# Finding the share of Sn replaced by Ge that gives MgMn6Sn6 (P6/mmm) the wanted density of states near the Fermi level

This memo describes a search for the share of Sn replaced by Ge at which MgMn6Sn6 (P6/mmm) has a density of states near the Fermi level of 0.64 states/eV per atom, within 0.01 states/eV per atom. Each run is a calculation with r2SCAN in VASP. The available settings are limited to 0, 16.7, 50, 83.3 and 100 %, and no runs are possible between or beyond them.

A first run at 16.7 % gives 0.61 states/eV per atom.
This is too low, and one run alone does not show which way to go, so a second run is made at 0 %. It gives 0.63 states/eV per atom.
With this result inside the tolerance, the search for 0.64 states/eV per atom is complete after two runs.